This search looked for the strain along [001] under uniaxial stress that brought the mean nearest-neighbour distance of CaSn3 (Cu3Au type) to 3.3428 Å, with a tolerance of 0.0020 Å, using r2SCAN+SOC in the unnamed plane-wave code. The set of settings at which runs could be made was restricted to 0, +1, +2 and +3 %.

The first run, at 0 %, gave 3.3495 Å.
A value that was too high came from the first run, which had used the setting at the end of the range. The search therefore continued with +2 % on the only side left, and this run gave 3.3282 Å.
A linear estimate from the last two runs put the target at about +0.6 %, so the next run was made at the nearest available setting, +1 %. It gave 3.3383 Å.
The workflow stopped without success. Neither 0 % nor +1 %, adjacent among the available settings, gave a result within the tolerance, although the target of 3.3428 Å lay between them. +1 % was the closer, giving 3.3383 Å. A linear estimate put the matching setting at about +0.6 %.